This entry identifies which of 12 crystals of four elements has a formation energy of -2.0668 eV/atom, within 0.1000 eV/atom. It calculates the formation energy for one candidate at a time with PBEsol in SIESTA 5.4.2.

The table below lists the volume per atom for each candidate, taken from earlier calculations.

```
candidate,volume per atom (Å³)
YScAl2O6 (P-3m1),11.1
Zn3CdSe2S2 (P3m1),22.1
YBi2IO4 (P4/mmm),18.4
K2MgZnF6 (Fm-3m),13.1
TaCr2WP4 (Amm2),13.5
Ta4Nb4P3C5 (Cm),13.1
Ga2InSbP2 (Imm2),24.8
Ga4SbAs2P3 (Cm),23.2
Mg2Ag2CO (R3m),15.0
TiSnPb2O6 (Fm-3m),13.0
RbKWCl6 (F-43m),25.9
CoCu2GeTe4 (I-42m),26.2
```

Among crystals of four elements, a larger volume per atom mostly goes with a higher formation energy, according to earlier results. The search uses this to choose candidates.

A calculation for YScAl2O6, the first candidate, gives a formation energy of -3.3860 eV/atom. The value is too low, so YBi2IO4, with a larger volume per atom of 18.4 Å³, comes next and gives -2.0350 eV/atom. The crystal therefore fits the target, which ends the search.